**Setting the elastic constant C12 of PbTiO3 (P4mm) by varying the biaxial strain in the (001) plane**

The biaxial strain in the (001) plane at which the elastic constant C12 of PbTiO3 (P4mm) reaches 106.81 GPa, within 0.40 GPa, is sought by calculations with PBEsol in Quantum ESPRESSO. Calculations are available for -3, -2, -1 and 0 % only.

Starting at 0 %, a value of 103.41 GPa is obtained.

The first run was made at the extreme setting and gave a value that is too low, so only settings on one side remain. The next run, at -1 %, gives 104.64 GPa.

The target is estimated at about -2.8 % by a straight line through the last two points. A run at -3 %, the nearest available setting, gives 112.20 GPa.

A straight line through the last two runs reaches the target at about -1.6 %. The nearest available setting, -2 %, gives 106.90 GPa.

With this, the tolerance is satisfied. In total, four runs were made.

The complete sequence of runs is given in the table below.

| strain (%) | C12 (GPa) |
|---|---|
| 0 | 103.41 |
| -1 | 104.64 |
| -3 | 112.20 |
| -2 | 106.90 |